For Ge3SnO8 (C2/m), the aim is a transverse strain of -0.143 %, within 0.030 %. The question is what strain along [001] under uniaxial stress gets there, and PET-OMat-S+D3(BJ) calculations in UPET answer it. The calculations can only be run at a fixed set of settings: -1, -0.5, +0.5 and +1 %.

At +1 %, the starting point, the result is -0.309 %. It is well established that a crystal that is stretched in one direction usually shrinks across it. Given that the current value is too low, +0.5 % is the natural next choice, and it yields -0.150 %. That is within the tolerance, so the search ends after two runs.